This search determines the pressure that brings the elastic constant C13 of BaTiO3 (R3m) to 71.7 GPa (tolerance 5.0 GPa). Each run is a PBEsol calculation in VASP. Runs are available only at 0, 4, 8 and 16 GPa.

The first run, at 0 GPa, gives 43.8 GPa. The first result, obtained at the outermost setting, is under the target. All remaining settings therefore lie in one direction, and the next run, with 4 GPa, gives 69.2 GPa. The value falls inside the tolerance, and the search ends here.